The share of Sn replaced by Ga at which SiSn (Cm) attains a chosen distance to the site's neighbours

The aim here is to find the share of Sn replaced by Ga at which SiSn (Cm) has a distance to the site's neighbours of 2.4664 Å to within 0.0020 Å. We address this with PBEsol in the unnamed plane-wave code. Runs are available at 0, 6.25, 12.5 and 25 % and at no other settings.

At 25 %, the starting point, the result is 2.4527 Å.

Because the first run was already at a limit of the range and came out too low, the remaining choices all fall on one side. 12.5 % was next in line and produced 2.4665 Å.

The result falls within the tolerance, so this setting is the one we keep.